**The density of states near the Fermi level of crystals that contain hafnium and the selection of a candidate**

Which of 11 crystals that contain hafnium has a density of states near the Fermi level of 0.231 states/eV per atom, within 0.030 states/eV per atom, is settled here by calculating the candidates one after another with LDA in GPAW 26.7.0. Relaxed structures were taken from a prior step with PBEsol.

The following table gives the known mean atomic mass of every candidate.

```
candidate     structure  mean atomic mass (u)
HfWSiC              R3m                 100.6
HfVSe4             Cmmm                  90.9
HfVNiSi2          I-4m2                  68.9
HfTiSi4            Amm2                  56.4
Zr3Hf2Pb          P-6m2                 139.6
HfCu          CsCl type                 121.0
HfCoBi     half-Heusler                 148.8
HfTi2CN2           P3m1                  52.4
HfTi2C2N          P-3m1                  52.0
HfC           rock salt                  95.3
HfTiSi2          Pmn2_1                  70.6
```

Earlier results for crystals that contain hafnium show that those with a higher mean atomic mass mostly have a higher density of states near the Fermi level. This guides the choice among the candidates.

1. The first candidate is HfCu, with a density of states near the Fermi level of 1.406 states/eV per atom.
2. Since the value is too high, a crystal with a lower mean atomic mass is chosen next. This is HfTi2C2N, with 52.0 u, and it gives 0.240 states/eV per atom.

With this result inside the tolerance, the search among crystals ends after two runs.